The task is to find the strain along [010] under uniaxial stress at which the Fermi velocity of VPt (Pmma) reaches 3.06 ×10⁵ m/s, within 0.01 ×10⁵ m/s. We answer this with r2SCAN+SOC calculations in the unnamed code. Calculations are limited to this set: -1.6, -0.8, 0, +0.8 and +1.6 %.

The first run, at −1.6 %, gives 3.17 ×10⁵ m/s.

The first run used the setting at one end of the range, and its result was already too high. That leaves only the settings on one side, so the next run uses −0.8 %, which gives 3.15 ×10⁵ m/s.

Still short of the target, though moving the right way. At +0.8 %, further along, the result is 3.10 ×10⁵ m/s.

A straight line through the last two runs reaches the target at about +2.08 %. The nearest setting available is +1.6 %, which gives 3.06 ×10⁵ m/s.

The result lies within the tolerance, which completes the search.